### Searching crystals that contain cadmium for a specified formation energy

Among 10 crystals that contain cadmium, one with a formation energy of -0.884 eV/atom to within 0.080 eV/atom is sought. Candidates are calculated one after another, using r2SCAN+D3(BJ) in the unnamed code. Values of volume per atom for the candidates, as obtained in earlier calculations, are collected below.

```
candidate,structure,volume per atom (Å³)
HfCdO3,R-3,13.02
Cd4Te2SeS,P3m1,30.48
CdSn5O6,Pmm2,16.79
Ga2CdBi2,Cmmm,26.12
Cd3SeS2,Imm2,26.07
Cd5S4O,I-4m2,22.80
CdPSe3,R-3,24.75
ZnCd3Se4,P-43m,26.75
TiCd2SiO6,Fm-3m,10.05
Na6CdBr8,Fm-3m,26.91
```

Earlier results for crystals that contain cadmium show that those with a larger volume per atom mostly have a higher formation energy. This guides the choice of candidates. For the first candidate, ZnCd3Se4, the formation energy comes out as -0.749 eV/atom. This is above the target, so a crystal with a smaller volume per atom is taken next: Cd3SeS2, with a volume per atom of 26.07 Å³. It gives -0.809 eV/atom. The value is within the tolerance of the target, so this is the crystal that was looked for, and two runs were needed.